**Locating a wanted elastic constant C11 among crystals of space group P3m1**

Among 12 crystals of space group P3m1, one with an elastic constant C11 of 114.1 GPa within 10.0 GPa is the goal. We compute the elastic constant C11 candidate by candidate with PET-OMAD-S in UPET 0.3.1. The table below collects the mean nearest-neighbour distance of every candidate, taken from earlier calculations.

```
candidate,mean nearest-neighbour distance (Å)
MgZnCd4Te4Se2,2.6759
Mg3CdTeS3,2.5006
Nb3VSiC3,2.2094
MgCdTe2,2.7954
CaZn2BiAs,2.6770
MgSnN2,2.0490
TiZnN2,1.9725
TiNb2CN2,2.1581
ScAlGa2N4,1.9462
Si3Ge3PbC,2.2504
ZrHf2CN2,2.2444
GaAgTeSe,2.7521
```

Among crystals of space group P3m1, a larger mean nearest-neighbour distance mostly goes with a lower elastic constant C11, as earlier results show. The search uses this to pick candidates.

First in line is MgZnCd4Te4Se2, with a calculated elastic constant C11 of 66.8 GPa. To raise the result, the next candidate is Mg3CdTeS3, whose mean nearest-neighbour distance of 2.5006 Å is smaller. It gives 72.7 GPa. That is too low, so the next candidate has a smaller mean nearest-neighbour distance: ZrHf2CN2, at 2.2444 Å. It gives 437.9 GPa. The value lies above the target, and Si3Ge3PbC, with a larger mean nearest-neighbour distance of 2.2504 Å, comes next. The calculation yields 139.8 GPa. This search ends without success. Judging by the guiding rule and the results to date, the wanted crystal should show a mean nearest-neighbour distance from 2.2504 Å to 2.5006 Å. The candidates not yet tried all lie outside that interval. The closest value comes from Si3Ge3PbC: 139.8 GPa.